Target: a maximum zone-centre phonon frequency without LO shift of 782.6 cm⁻¹, within 30.0 cm⁻¹. Candidates: 13 crystals of four elements. Each is calculated in turn with MACE-MPA-0 in MACE 0.3.16.

From earlier calculations, the mean nearest-neighbour distance is known for every candidate:

```
candidate   structure  mean nearest-neighbour distance (Å)
Ta4NbW3C4          Pm                               2.1514
Li2ZnSnS4      Pmn2_1                               2.3902
HfTi2SiO8        Pmm2                               1.8982
MgHfFe2Pt2       Imm2                               2.6042
Mg2HfSnO6      P4/mmm                               2.1707
IrMoTe2Se2       P2/m                               2.5733
LiAlIr4O8       F-43m                               1.9620
InCu2Au2Sb       I4mm                               2.7308
AlGaInSb3        P3m1                               2.7106
SrTiAl2O6        Imm2                               1.9219
BaTiAl2O6      P2_1/m                               1.8726
ZrSi2GeO8        Imm2                               1.8181
CdGe2SnO7          C2                               1.8349
```

Earlier results for crystals of four elements suggest that a larger mean nearest-neighbour distance usually comes with a lower maximum zone-centre phonon frequency without LO shift. The search uses this.

ZrSi2GeO8 comes first. Its maximum zone-centre phonon frequency without LO shift is 887.1 cm⁻¹.

Too high. Next comes SrTiAl2O6, with a larger mean nearest-neighbour distance of 1.9219 Å. Result: 795.6 cm⁻¹.

The result lies within the tolerance, so this is the crystal being sought.